We search 14 tellurium vacancies for one with a defect formation energy of 1.56 eV to within 0.06 eV, computing each candidate in turn with LDA in CP2K. The candidates and their outward shift of the neighbours, as obtained in earlier calculations, are:

| candidate | crystal structure | defect | mean outward shift of neighbours (Å) |
|---|---|---|---|
| GeBi2Sb2Te7 | P3m1 | Te vacancy (site 5 of 7), cell of 35 atoms | −0.037 |
| BiSb5Te6Se3 | Cm | Te vacancy (site 5 of 6), cell of 44 atoms | −0.113 |
| GaGe3BiTe6 | R3m | Te vacancy (site 2 of 6), cell of 32 atoms | 0.315 |
| MgZn2Cd2Te5 | R3m | Te vacancy (next to 1 Mg and 3 Zn), cell of 29 atoms | −0.337 |
| Cd2TeSe | P-4m2 | Te vacancy, +2% biaxial strain in the (001) plane, cell of 31 atoms | −0.177 |
| GeSb2Te2Se2 | R3m | Te vacancy (next to 3 Ge and 3 Sb), cell of 27 atoms | −0.063 |
| Al2TeSe | – | Te vacancy, sheet, cell of 35 atoms | −0.391 |
| NiTe2 | CdI2 type | Te vacancy, cell of 26 atoms | 0.176 |
| Cd4Te3Se | R3m | Te vacancy, −3% biaxial strain in the (111) plane, cell of 31 atoms | −0.430 |
| ScGe2SbTe5 | P3m1 | Te vacancy (next to 6 Ge), cell of 35 atoms | −0.096 |
| TiSnTe2S2 | P3m1 | Te vacancy (next to 3 Ti), cell of 23 atoms | 0.160 |
| Cd5Te4Se | R3m | Te vacancy (site 3 of 4), cell of 29 atoms | −0.450 |
| Cd4Te2SeS | Pmm2 | Te vacancy, cell of 31 atoms | −0.180 |
| Sn2Te2SeS | P3m1 | Te vacancy (site 1 of 2), cell of 23 atoms | 0.005 |

For tellurium vacancies, a lower defect formation energy has mostly been found together with a larger outward shift of the neighbours, and the selection relies on this.

The first candidate is the Te vacancy in ScGe2SbTe5, with a defect formation energy of 2.68 eV.

The value is too high. Next comes the Te vacancy in GaGe3BiTe6, with a larger outward shift of the neighbours of 0.315 Å, giving 1.15 eV.

Drawing a straight line through the last two results suggests an outward shift of the neighbours near 0.205 Å. The nearest remaining candidate is the Te vacancy in NiTe2 (0.176 Å), giving 1.51 eV.

This is the crystal sought, and the search ends after three runs.